For TaNb2CN2 (Imm2), we search for the biaxial strain in the (010) plane that brings the in-plane stress to 5.8 GPa, within 1.0 GPa. Each run uses PBE in the unnamed plane-wave code. The available runs use -2, -1, +1 and +2 %, and nothing lies in between.

The search begins at +2 %, which gives 10.8 GPa.

At this point the value is too high. The next run uses +1 %, because more stretching needs more tensile stress, and it gives 5.8 GPa.

This meets the target of 5.8 GPa within the tolerance, after two runs in total.